At which pressure does the lattice parameter c of Ti8CN3 (C222) reach 5.76 Å, within 0.01 Å? We answer this with PET-OMAD-S calculations in UPET. Only 0, 4, 8 and 12 GPa are available as settings for the runs.

The first run, at 0 GPa, gives 5.83 Å. With the value too high, we turn to 4 GPa, because pressure usually shortens the lattice parameters. This run gives 5.80 Å. The linear estimate from the last two runs points to about 9.3 GPa, so we run the nearest setting, 8 GPa, and get 5.77 Å. That is close enough to the target of 5.76 Å, and the search ends.